For AgMo (Cmmm), we search for the biaxial strain in the (001) plane that gives an in-plane stress of -3.09 GPa within 0.60 GPa. The calculations use MACE-MPA-0 in MACE. Calculations are possible at -1.6, -0.8, +0.8 and +1.6 % and at no intermediate or further settings.

A first calculation at +1.6 % gives 5.42 GPa.

The current result is too high. It is known that more stretching needs more tensile stress. The search accordingly steps to -0.8 %, where the value becomes -3.10 GPa.

This lies within the tolerance of the target, so the search ends.

The runs, interpolated, give about -0.797 % for exactly -3.09 GPa.